## Finding the strain along [11-20] under uniaxial stress that gives LaCrGe3 (P6_3/mmc) a chosen uniaxial stress

For LaCrGe3 (P6_3/mmc), the task is to locate the strain along [11-20] under uniaxial stress that gives a uniaxial stress of 2.21 GPa, with a tolerance of 0.50 GPa. The runs are done with PET-OMat-S in UPET. The calculations can only be run at the following settings: -3, -1.5, +1.5 and +3 %.

We start at +3 % and obtain 4.20 GPa.

As more stretching needs more tensile stress, and the present value is too high, the search moves towards -1.5 %. With this setting we obtain -2.74 GPa.

Drawing a straight line through the last two results, we expect the target near +1.7 %. We run the closest available setting, +1.5 %, and obtain 2.35 GPa.

This result is close enough to the target of 2.21 GPa, and the search stops after three runs.